**The bulk modulus across crystals of three elements and the search for a target value**

We search 9 crystals of three elements for one with a bulk modulus of 67.1 GPa to within 5.0 GPa. Candidates are calculated one after another using MACE-MPA-0 in MACE 0.3.16. The mean nearest-neighbour distance of each candidate is known from earlier calculations and is listed in the following table.

| candidate | structure | mean nearest-neighbour distance (Å) |
|---|---|---|
| GaBP2 | P3m1 | 2.084 |
| Ga5SbAs4 | Cm | 2.504 |
| NaSbO3 | cubic perovskite | 2.147 |
| LaZrN2 | R-3m | 2.387 |
| Mg2AgAu | Heusler | 2.865 |
| Al2AgAu | P-1 | 2.637 |
| LaAlO3 | R-3c | 2.038 |
| Y2InSn5 | I4/mmm | 3.318 |
| TaMoN2 | P-6 | 2.049 |

Earlier results for crystals of three elements show a tendency for the bulk modulus to be lower when the mean nearest-neighbour distance is larger. This is used to guide the selection. A first calculation for GaBP2 yields 93.5 GPa. This is too high, so a crystal with a larger mean nearest-neighbour distance comes next: NaSbO3, whose mean nearest-neighbour distance is 2.147 Å. It gives 148.7 GPa. The calculation for NaSbO3 does not follow the rule of thumb, since the result moves away from the target. Other factors besides the mean nearest-neighbour distance matter, so we continue. Since the result is too high, the next candidate should have a larger mean nearest-neighbour distance. We choose Al2AgAu, with 2.637 Å, and obtain 91.2 GPa. A linear estimate from the last two results places the target near a mean nearest-neighbour distance of 2.842 Å. The closest remaining candidate is Mg2AgAu (2.865 Å), which yields 66.1 GPa. The search thus ends with this crystal, which meets the target within the tolerance.